At which biaxial strain in the (0001) plane does the band gap of In4CdP4S (R3m) reach 0.46 eV, within 0.01 eV? Answered by PBEsol+D3 calculations in SIESTA. Before these runs, each structure was relaxed with HSE06. Runs are possible only at -1, 0, +1 and +2 %.

The first setting, 0 %, gives 0.55 eV. Above target, direction unknown. Second run at +1 %: 0.52 eV. Moving further the same way, to +2 %: 0.46 eV. That meets the target of 0.46 eV within tolerance after three runs. Search complete.